Which biaxial strain in the (100) plane gives MoSeS (C2/m) the in-plane stress we want

You want to know what biaxial strain in the (100) plane brings the in-plane stress of MoSeS (C2/m) to 4.627 GPa, give or take 0.500 GPa. I find out with PBE+D3(BJ) in VASP. I can run the calculations at -2, -1, +1 and +2 % and at no other settings.

I start at −1 % and get −2.573 GPa. The value so far is too low. Since more stretching needs more tensile stress, I move to +2 %, which gives 4.625 GPa. That result is close enough to 4.627 GPa, and the search ends after two runs.